### Control of the mean nearest-neighbour distance of VO2 (rutile) through the thickness of a film with (100) faces

At what thickness of a film with (100) faces does the mean nearest-neighbour distance of VO2 (rutile) come to 1.8251 Å, within 0.0010 Å? Calculations with PBEsol in Quantum ESPRESSO provide the answer. Only a fixed set of settings could be run, namely 4.5, 6.8, 9.1 and 11.3 Å.

At 11.3 Å, the first calculation yielded 1.8418 Å.

Since the first result, taken at the outermost setting, was too high, only one direction was left to explore. The next run used 6.8 Å and returned 1.8245 Å.

This falls within the tolerance, and the search was complete.